For SnO2 (rutile), the mean nearest-neighbour distance depends on strain along [100] under uniaxial stress. The aim is a value of 2.0645 Å, within 0.0006 Å. The calculations are done with r2SCAN in VASP 6.6.1. The settings at which a calculation may be performed are restricted to -1.5, -0.75, 0, +0.75 and +1.5 %.

At 0 %, the first run yields 2.0615 Å. So far the result was too low. It is known that stretching a crystal usually moves its atoms apart. That pointed to +1.5 % as the next setting. The run gave 2.0682 Å. A linear estimate puts the target near +0.67 %. The nearest setting available is +0.75 %. There the result is 2.0647 Å. This is within the tolerance. The search ends here.